Which of the films with (0001) faces meets the surface energy requirement

Out of 12 films with (0001) faces, one with a surface energy of 1.8 J/m² is wanted, within 0.1 J/m². The surface energy of each candidate is calculated separately, with LDA in SIESTA 5.4.2. Previous calculations provide the mean nearest-neighbour distance for all candidates, summarised here.

```
candidate,crystal structure,film,mean nearest-neighbour distance (Å)
Ni3S2(0001),R32,9.3 Å,2.18
GeO2(0001),P3_121,11.2 Å,1.76
Cd(0001),hcp,15.9 Å,2.95
In3Ni2(0001),P-3m1,10.6 Å,2.59
Ag3Au2(0001),R-3m,11.8 Å,2.85
Si3N4(0001),P6_3/m,7.3 Å,1.68
Na3Bi(0001),P6_3/mmc,14.4 Å,3.09
Sb(0001),R-3m,14.7 Å,2.92
Rh(0001),hcp,6.5 Å,2.63
In2O3(0001),R-3c,4.9 Å,2.03
Na3P(0001),P6_3/mmc,13.2 Å,2.83
Cu(0001),hcp,16.6 Å,2.48
```

In earlier results for films with (0001) faces, the mean nearest-neighbour distance and the surface energy mostly move in opposite directions, so that a larger mean nearest-neighbour distance tends to mean a lower surface energy. The candidates are picked with this in mind.

1. First, Sb(0001) is calculated, giving 0.4 J/m².
2. The result is below the target. We therefore move to a crystal with a smaller mean nearest-neighbour distance, namely Ni3S2(0001) (2.18 Å), which gives 1.8 J/m².

With this result, the search for a crystal near 1.8 J/m² is complete.